This experiment determines, with PBEsol in the unnamed plane-wave code, the pressure at which GeBiSbSe4 (I-4m2) has a change in volume per atom within 0.3 % of -4.7 %. The available settings are limited to 1.5, 3, 4.5 and 6 GPa, and each run uses one of these.

Run 1, at 1.5 GPa, gives -2.5 %.

The first run used an end setting of the range and its result was too high, so only settings on one side remain. The next is 4.5 GPa, which gives -6.7 %.

The last two runs, joined by a straight line, place the target at about 3.1 GPa. At 3 GPa, the nearest setting available, the result is -4.7 %.

This is within the tolerance, and the search ends.

The following table lists the runs in full, in the order in which they were done.

| pressure (GPa) | change in volume (%) |
|---|---|
| 1.5 | -2.5 |
| 4.5 | -6.7 |
| 3 | -4.7 |